The target is a mean nearest-neighbour distance of 2.1960 Å (within 0.0020 Å) for LaGdCuO4 (I4mm). Calculations with PBE in VASP 6.6.1 locate the required biaxial strain in the (001) plane. Runs are available at -1.5, -0.75, 0, +0.75 and +1.5 % and at no intermediate values.

At 0 %, the initial calculation yields 2.1734 Å. Because stretching a crystal usually moves its atoms apart, a result that is too low points to +1.5 % as the next setting. This run gives 2.1951 Å. This value is within the tolerance, and the search stops here after two runs.